## Searching crystals that contain scandium for a wanted elastic constant C33

We search 14 crystals that contain scandium for an elastic constant C33 of 254 GPa, within 10 GPa, and calculate the elastic constant C33 for one candidate at a time with PET-OMat-S in UPET.

Each candidate's formation energy is known from earlier calculations. The values are as follows.

| candidate | structure | formation energy (eV/atom) |
|---|---|---|
| ScIn4SbAs5N | P3m1 | -0.0875 |
| Sc3GaN4 | R-3m | -1.4715 |
| YSc3In3N7 | I4mm | -0.9473 |
| ScZnSi | P-6m2 | -0.5069 |
| ScTaMnCo | P4mm | -0.2308 |
| Sc2Pd3Ru3C2 | P-4m2 | -0.2723 |
| Sc2InN3 | P-3m1 | -1.2013 |
| YSc3AlN5 | R3m | -1.6951 |
| Y2Sc2Si3 | P-6m2 | -0.3905 |
| Sc5In2N7 | I4/mmm | -1.2991 |
| ScCo3P2 | P6/mmm | -0.7482 |
| ScGaCu2Se4 | I-4 | -0.7100 |
| ScZn2CuSe4 | I-42m | -0.8269 |
| ScAl5N6 | R3 | -1.4665 |

Earlier results for crystals that contain scandium show that those with a higher formation energy mostly have a lower elastic constant C33. I use this to guide the choice.

1. We begin the search with ScZn2CuSe4. Its elastic constant C33 comes out as 75 GPa.
2. Because the result is too low, we move to a lower formation energy and choose ScAl5N6 (-1.4665 eV/atom). Its result is 259 GPa.

That is close enough to 254 GPa, and the search ends with this crystal.